The aim is to find the pressure at which LaFeO3 (R-3c) attains a lattice parameter c of 13.0987 Å (tolerance 0.0080 Å). Calculations with PBEsol in VASP are used to answer this. Calculations are available only at the following settings: 0, 2, 4 and 6 GPa.

At 2 GPa, the initial calculation yields 13.2097 Å. At this stage the result is too high. It is known that pressure usually shortens the lattice parameters. The search therefore moves to 4 GPa, where the value is 13.1537 Å. The straight line through the previous two results meets the target at about 6.0 GPa. Taking the nearest available setting, 6 GPa, the value obtained is 13.1016 Å. With this result inside the tolerance, the search stops.